# Crystals that contain copper screened by bulk modulus

Starting from 10 crystals that contain copper, candidates were calculated one by one with PET-OMAD-S in UPET 0.3.1 to find one with a bulk modulus of 161.1 GPa, within 5.0 GPa. Before the search, the volume per atom of each candidate was already known from earlier calculations:

\begin{tabular}{lr}
\hline
candidate & volume per atom (Å³) \\
\hline
YIn2Cu3O6 (C2/m) & 14.13 \\
Al2CuAg (Cm) & 14.70 \\
Cu2Au (cubic Laves) & 13.11 \\
Mg3Cu3Bi4 (P-43m) & 26.25 \\
Al6Cu2Rh (P2/m) & 16.08 \\
GaCuSiSe4 (I-4) & 22.58 \\
CuIr (Pmmn) & 12.97 \\
Y3Cu2Au (P-3m1) & 20.93 \\
ZnCu2SiSe4 (I-42m) & 20.73 \\
AlCu (P4/mmm) & 12.98 \\
\hline
\end{tabular}

Earlier results for crystals that contain copper showed that those with a larger volume per atom mostly had a lower bulk modulus. This guided the choice of candidates.

The first candidate was Y3Cu2Au, with a bulk modulus of 78.8 GPa. This was too low, so a crystal with a smaller volume per atom came next: YIn2Cu3O6, with a volume per atom of 14.13 Å³. It gave 127.9 GPa. The result was below the target, and the next candidate was chosen with a smaller volume per atom. This was CuIr (12.97 Å³), which gave 237.9 GPa. A straight line through the last two results put the target at a volume per atom of about 13.78 Å³. Of the crystals left, Cu2Au came nearest (13.11 Å³), and it gave 160.0 GPa. With this, the crystal matching 161.1 GPa had been found, after four runs.